We looked for the share of As replaced by Sb that brings the lattice parameter b of Al3As2P (Cm) to 4.18 Å (tolerance 0.01 Å), calculating with PET-OMAD-S in UPET 0.3.1. Calculations can only be run at the following settings: 0, 25, 50, 75 and 100 %.

Starting at 0 %, we obtain 3.97 Å.
The opening run used the end setting and fell short. Only one side of the range is left to try, so the next run uses 50 %, giving 4.06 Å.
The change was in the right direction but too small, so the next run is at 100 %, giving 4.18 Å.
This is close enough to 4.18 Å, and the search ends after three runs.